**Pressure and the mean nearest-neighbour distance of Zn6WO8 (Fm-3m)**

This section determines the pressure at which Zn6WO8 (Fm-3m) has a mean nearest-neighbour distance of 2.060 Å, within 0.001 Å, using LDA in the unnamed code. Only the following settings are available for the runs: 0, 2, 4, 6 and 8 GPa.

Starting at 8 GPa, the calculation yields 2.046 Å. It is known that pressure usually brings the atoms closer together. As the current value is too low, the next setting is 6 GPa, and it gives 2.051 Å. The last two runs, joined by a straight line, point to about 2.4 GPa. Taking the nearest setting, 2 GPa, gives 2.060 Å. This lies within the tolerance, and the search ends here.